Using r2SCAN in the unnamed plane-wave code, we search for the biaxial strain in the (001) plane that brings the volume per atom of LaS (rock salt) to 25.97 Å³, accepting any result within 0.07 Å³. The available settings are 0, +1, +2 and +3 %, and any answer must come from this list.

A first run at 0 % yields 25.52 Å³. Our current value was too low. Physics helps here: stretching a crystal usually gives it more volume. That fixes the side of the next setting, +1 %, and the run there gave 25.98 Å³. The value is within the tolerance, and we stopped the search at this point, after two runs in total. Interpolated between the calculated points, the value 25.97 Å³ is reached at roughly +0.98 %.